The volume per atom of Cu6SbAsS8 (Pm) as a function of biaxial strain in the (100) plane

Using PET-OMAD-S in UPET, we search for the biaxial strain in the (100) plane that gives Cu6SbAsS8 (Pm) a volume per atom of 18.6 Å³, within a tolerance of 0.1 Å³. In this set of calculations, runs are possible at -2.4, -1.2, 0, +1.2 and +2.4 % and nowhere in between.

A first run at 0 % comes out at 18.3 Å³. We are too low at the moment. Recall that stretching a crystal usually gives it more volume. Following that, we try +1.2 % next, which gives 18.6 Å³. This is within the tolerance, and no further runs are needed.